For ZrGe2 (Cmcm), the question is which share of Ge replaced by Si gives a volume per atom of 17.76 Å³, within 0.08 Å³. Calculations with MACE-MPA-0, run in MACE 0.3.16, are used to answer it. The data set covers the settings 0, 25, 62.5, 75 and 100 % and no others.

The first run, at 62.5 %, gives 17.19 Å³. The value is below the target. One run alone does not show the direction, so we try 25 % next and obtain 17.81 Å³. The value is within the tolerance, which completes the search after two runs.